### Which of the point defects in crystals that contain nitrogen has the wanted substitution energy?

This example searches 11 point defects in crystals that contain nitrogen for a substitution energy of 2.20 eV, within 0.20 eV. Using UPET with PET-OMat-S, we calculate the candidates one by one. Each candidate's change in volume per atom has been calculated before, and the values are summarised below.

```
candidate   crystal structure                      defect  change in volume (%)
WMoN2                   P-3m1  Hf-doped, cell of 36 atoms                  0.93
YGa3N4                  P-43m  Cd-doped, cell of 32 atoms                 −0.85
NbMoN2                   Pmm2   W-doped, cell of 32 atoms                 −0.40
ZnSiN2                 Pna2_1  Al-doped, cell of 32 atoms                  1.15
Ti2N                 I4_1/amd   P-doped, cell of 30 atoms                  3.85
Ta4CN                   P-3m1  Nb-doped, cell of 24 atoms                  0.17
NbN                    I4_1md  Si-doped, cell of 36 atoms                  3.02
ZrTi4N5                  C2/m  Pb-doped, cell of 30 atoms                  4.81
MnCN2                    R-3m   S-doped, cell of 32 atoms                  3.56
Al4GaN5                   R3m  Sn-doped, cell of 40 atoms                  1.30
Zn3Si2GeN6               P31m  In-doped, cell of 36 atoms                  2.70
```

For point defects in crystals that contain nitrogen, a larger change in volume per atom has mostly gone together with a higher substitution energy in earlier results. We use this to decide which candidate to try.

For the first candidate, P-doped Ti2N, the substitution energy is 3.30 eV. This is too high, so a crystal with a smaller change in volume per atom comes next: Si-doped NbN, with 3.02 %. It gives 4.49 eV. With Si-doped NbN, the value moved away from the target rather than towards it. The change in volume per atom alone does not decide the outcome, so the search goes on. A smaller change in volume per atom should bring the value down. So we try Sn-doped Al4GaN5, at 1.30 %. The result is 2.10 eV. With this result the search ends: this crystal is the one that was looked for.